I want the strain along [010] under uniaxial stress at which the volume per atom of Sr2LiGe3 (Pnnm) reaches 24.24 Å³, within 0.02 Å³. I calculate it with PBEsol in the unnamed code. Runs are possible at -3, -2, -1 and 0 % only.

At 0 % the result is 24.56 Å³.
I need to correct a value that is too high. Given that stretching a crystal usually gives it more volume, the setting to try is -1 %. It yields 24.40 Å³.
From a straight line through the last two runs: about -2.0 %. Next run at -2 %, the closest I can use. Result: 24.25 Å³.
This result is within the tolerance, so no further runs are needed.